The search covers 14 crystals that contain europium. The goal is a net spin moment per atom outside the frozen 4f shells of 1.05 μB within 0.07 μB, calculated for each candidate in turn with PBE+U in VASP 6.6.1.

Earlier calculations give the volume per atom for every candidate. We collect these values in the following table.

| candidate | structure | volume per atom (Å³) |
|---|---|---|
| Nd2EuMn11B4 | P6/mmm | 13.64 |
| EuHoGa6 | P6_3/mmc | 20.31 |
| Li4Pr2EuSi4 | Immm | 20.67 |
| Li4Eu3TmSn4 | P6_3mc | 26.29 |
| Nd3EuCo3Ge8 | Pmm2 | 19.84 |
| Eu3Ho5Ga3Fe | P6_3mc | 26.92 |
| EuErPd8B2 | P6/mmm | 16.41 |
| Sm2EuSe4 | I-42d | 25.75 |
| EuTmCo12As7 | P-6 | 13.56 |
| EuHoFeGe2 | C2/m | 21.87 |
| Sm2EuS4 | I-42d | 22.64 |
| Li2SmEuSi3 | Cmcm | 20.21 |
| EuTb2Cr2O7 | C2/m | 12.47 |
| Eu2Tm3Pt3 | P6_3/mcm | 24.70 |

For crystals that contain europium, previous calculations show that volume per atom and net spin moment per atom outside the frozen 4f shells mostly rise together. A larger volume per atom thus points to a larger net spin moment per atom outside the frozen 4f shells, and we choose accordingly.

1. For Nd2EuMn11B4, the first candidate, you obtain 0.34 μB.
2. To raise the value, you take Nd3EuCo3Ge8, with a larger volume per atom (19.84 Å³), and obtain 0.47 μB.
3. That is too low, so the next candidate has a larger volume per atom: Sm2EuSe4, with 25.75 Å³. It gives 1.00 μB.

The value is close enough to 1.05 μB, so this crystal is the answer.